**Finding the strain along [110] under uniaxial stress that gives Sc3AlN4 (P4/mmm) the wanted density**

Goal: a density of 4.330 g/cm³ for Sc3AlN4 (P4/mmm), within 0.007 g/cm³, by tuning the strain along [110] under uniaxial stress. Calculations: PET-OMAD-S+D3(BJ) in UPET. The settings open to me are -2.4, -1.2, 0, +1.2 and +2.4 %, and nothing else.

First setting tried: 0 %. Result: 4.399 g/cm³.

Result is too high. From physics, stretching a crystal usually lowers its density. Next I ran +1.2 %, and it gave 4.365 g/cm³.

The linear estimate from the last two runs is about +2.4 %. I used +2.4 %, the closest setting, and got 4.332 g/cm³.

This is within tolerance, so the search ends after three runs.

I list every run so far below, in the order in which it was made.

| strain (%) | density (g/cm³) |
|---|---|
| 0 | 4.399 |
| 1.2 | 4.365 |
| 2.4 | 4.332 |